Dependence of the mean nearest-neighbour distance of Sr2WO4 (I4/mmm) on biaxial strain in the (100) plane

At which biaxial strain in the (100) plane does the mean nearest-neighbour distance of Sr2WO4 (I4/mmm) come to 2.180 Å, within a tolerance of 0.002 Å? This is established through calculations with MACE-MPA-0 using MACE. For this purpose, computations are limited to the values 0, +1, +2 and +3 %.

The starting point is +3 %, which gives 2.191 Å. It is known that stretching a crystal usually moves its atoms apart. As the value at this stage is too high, the search proceeds to +2 %, which gives 2.179 Å. This agrees with the target within the tolerance, so no further calculation is required.